**Searching crystals that contain titanium for a target mean nearest-neighbour distance**

Find one of 13 crystals that contain titanium whose mean nearest-neighbour distance is 2.8926 Å, within 0.0300 Å. You compute the candidates one after another using PBEsol in VASP 6.6.1.

The table below lists the mean atomic mass of every candidate, which is already known.

| candidate | structure | mean atomic mass (u) |
|---|---|---|
| Ti3Cu2 | I4/mmm | 54.1 |
| TiWC | Cmmm | 81.2 |
| Zr2HfTiSe8 | P-42m | 86.7 |
| HfTi | P-6m2 | 113.2 |
| TiNiSiGe | Pm | 51.8 |
| KTi2PC | P4mm | 35.6 |
| HfTi2Pb3O9 | Cmmm | 69.3 |
| TiAl3Ni2 | P4/mmm | 41.0 |
| Ti2NbVS8 | Pmmm | 41.3 |
| CaTiB4C4 | P4/m | 17.9 |
| TiFeO3 | Cmcm | 30.3 |
| HfTiO4 | Cm | 48.4 |
| ZrHfTi2O8 | P2 | 41.1 |

The choice follows a trend from earlier results for crystals that contain titanium. Where the mean atomic mass is higher, the mean nearest-neighbour distance is mostly larger as well.

First you compute Ti2NbVS8 and get 2.3433 Å. To raise the value, you take TiWC, with a higher mean atomic mass (81.2 u), and obtain 2.0596 Å. The rule of thumb fails for TiWC, whose result lies further from the target. Other factors besides the mean atomic mass matter, and the search continues. Since the value falls short of the target, HfTi comes next, with a higher mean atomic mass of 113.2 u. It gives 2.9038 Å. That matches the target of 2.8926 Å, and the search ends after three runs.